**Which of the crystals that contain strontium meets a set transverse speed of sound**

Target: a transverse speed of sound of 2.9 km/s, within 0.1 km/s, from a pool of 15 crystals that contain strontium. Each run covers one candidate, using PBEsol in VASP 6.6.1. From earlier calculations, the mean nearest-neighbour distance of every candidate is already known:

| candidate | structure | mean nearest-neighbour distance (Å) |
|---|---|---|
| SrCa3Se4 | Pm-3m | 2.9845 |
| Sr3PbO | Pm-3m | 2.7748 |
| SrPb | Cmcm | 3.2617 |
| SrTi2PbO6 | Pmm2 | 2.0279 |
| SrHfAl2O6 | P4/mmm | 1.9719 |
| SrTiNiAs2 | I-4m2 | 2.6140 |
| Sr4H4BrCl3 | I4mm | 2.6655 |
| SrHF | P4/nmm | 2.5003 |
| SrCdF4 | P4/nmm | 2.4020 |
| SrMoS4 | I4_1/a | 2.3300 |
| Sr2HfTaO6 | P4/mmm | 2.1885 |
| SrCa | Pmma | 3.9746 |
| SrPd2Si2 | I4/mmm | 2.6235 |
| SrGaSiH | P3m1 | 2.0975 |
| SrCaMg2O8 | P-1 | 1.7262 |

Among crystals that contain strontium, a larger mean nearest-neighbour distance has mostly gone with a lower transverse speed of sound in earlier results, and the search uses this as a guide.

We start with Sr2HfTaO6, which gives 3.4 km/s. Too high. Moving to a larger mean nearest-neighbour distance, we try SrPd2Si2 (2.6235 Å) and get 2.7 km/s. A linear estimate based on the last two results gives a mean nearest-neighbour distance of about 2.4992 Å. Of the remaining crystals, SrHF is closest at 2.5003 Å, and its result is 2.9 km/s. That matches the target of 2.9 km/s, and the search among crystals stops here.